**Tuning the band gap of Mo2Se3S (P3m1) by strain along [0001] under uniaxial stress**

For Mo2Se3S (P3m1), the question was at which strain along [0001] under uniaxial stress its band gap would equal 0.60 eV, to within 0.01 eV. Runs with PBE+D3(BJ) in GPAW 26.7.0 were made to answer it. Only the settings 0, +1.2, +2.4 and +3.6 % were available for the runs.

A first run was made at +1.2 % and gave 0.53 eV.

Too low a value had been obtained, and with only one run the direction was unclear. At +2.4 %, the second run gave 0.60 eV.

This met the target within the tolerance, which concluded the search.